Target: a density of 2.497 g/cm³, within 0.080 g/cm³, among 14 crystals of space group I-42m. Each candidate is calculated separately with PET-OMat-S in UPET. The candidates, with their mean atomic mass, which is known already:

| candidate | mean atomic mass (u) |
|---|---|
| MgGa2Se4 | 69 |
| MgIn2Se4 | 81 |
| In3TlS4 | 85 |
| Au3PTe4 | 142 |
| LaYTi2O6 | 42 |
| LiAg2PS4 | 48 |
| Al2GaAsN4 | 32 |
| In2CdSiAs4 | 84 |
| Si7C | 26 |
| Ga3InSb4 | 101 |
| NbCu3Se4 | 75 |
| TiCoCu2Se4 | 69 |
| Si2GeSn5 | 90 |
| FeCu2GeS4 | 48 |

Among crystals of space group I-42m, a higher mean atomic mass has mostly gone with a higher density in earlier results, so the search uses that as a guide.

First candidate: Si2GeSn5. Its density comes out at 4.908 g/cm³. The result is above the target, so the next candidate should have a lower mean atomic mass. Si7C has 26 u and comes out at 2.494 g/cm³. Si7C meets the target of 2.497 g/cm³ with 2.494 g/cm³, after two runs.